The task is to find the biaxial strain in the (001) plane at which BaSr2Hf4PbO12 (I4/mmm) has a density of 8.30 g/cm³, allowing a deviation of 0.01 g/cm³. To do so, we perform calculations with PET-OMat-S in UPET. The calculations can be carried out only at the following settings: -0.5, 0, +0.5 and +1 %.

To begin with, we try +1 %, and the result is 8.11 g/cm³. The current value is too low. From physics we expect the following: stretching a crystal usually lowers its density. Following this, we continue with +0.5 % and obtain 8.17 g/cm³. A straight line through the last two results reaches the target at about −0.58 %. The nearest available setting is −0.5 %, which gives 8.30 g/cm³. The value agrees with the target of 8.30 g/cm³ within the tolerance, which concludes the search after three runs.